# Screening crystals of space group P4/mmm that contain ruthenium by density of states near the Fermi level

Among 11 crystals of space group P4/mmm that contain ruthenium, one with a density of states near the Fermi level of 0.56 states/eV per atom, within 0.03 states/eV per atom, is sought. Each candidate gets a separate PBE calculation in CP2K 2026.2. The crystal structures were relaxed beforehand with PBEsol.

The table lists the known mean atomic mass of each candidate.

```
candidate,mean atomic mass (u)
Ta2NbRu3,126
Sc2AlRuO6,31
La2GaRuO6,54
Ti2NbRu3,82
Sr2TiRuO6,42
PdRuSi2,66
La2ScRuO6,52
Ta3Ru2,149
TiRuPb2O6,66
MnGa2Ru,74
Fe2CoRu,68
```

Within crystals of space group P4/mmm that contain ruthenium, earlier results indicate that the density of states near the Fermi level is mostly higher where the mean atomic mass is higher. This guides which candidate comes next.

1. Candidate one is Sr2TiRuO6, at 0.36 states/eV per atom.
2. The value falls short of the target, which points to a higher mean atomic mass. PdRuSi2, with 66 u, gives 0.42 states/eV per atom.
3. A linear estimate gives a mean atomic mass of about 122 u for the target. Among those left, Ta2NbRu3 with 126 u is closest, and its value is 0.77 states/eV per atom.
4. Linear estimate: a mean atomic mass of about 90 u. Nearest remaining candidate: Ti2NbRu3, at 82 u, giving 0.56 states/eV per atom.

With this result, the crystal sought is found after four runs.